The task is to find which of 8 films that contain cadmium has an electron affinity of 3.456 eV, within 0.060 eV. The electron affinity is calculated for one candidate at a time with PBEsol in Quantum ESPRESSO. The table below lists the band gap of every candidate, as known from earlier calculations.

```
candidate        crystal structure                    film  band gap (eV)
Rb2CdCl4(100)               I4/mmm                  10.4 Å          3.229
Cd3Te2S(110)                     –  14 Å, S at the surface          0.820
SrCdF4(11-20)                 R-3m                   5.9 Å          3.855
Zn2CdSe3(11-20)               P3m1                   4.1 Å          2.180
CdHg2S3(11-20)                P3m1                   6.2 Å          1.080
InCd2CuS4(100)               I-42m                   8.5 Å          0.920
Cd2PCl(11-20)                 P3m1                   6.5 Å          1.166
ZnCdSe2(11-20)                 R3m                   6.2 Å          1.642
```

Earlier results for films that contain cadmium show that those with a larger band gap mostly have a smaller electron affinity. This guides which candidate to try next.

For the first candidate, InCd2CuS4(100), the calculation gives 4.017 eV. Since the value is too high, we pick ZnCdSe2(11-20), whose band gap is larger at 1.642 eV. The calculation gives 4.008 eV. That is too high, so the next candidate has a larger band gap: Zn2CdSe3(11-20), with 2.180 eV. It gives 3.606 eV. The target lies below this result, so the search continues with Rb2CdCl4(100), which has a larger band gap of 3.229 eV. It yields 3.007 eV. For a target of 3.456 eV, the results so far and the search rule place the required band gap between 2.180 eV and 3.229 eV. None of the candidates not yet tried has a band gap in that window, so the search ends without a match after four runs. The best result was 3.606 eV, found for Zn2CdSe3(11-20).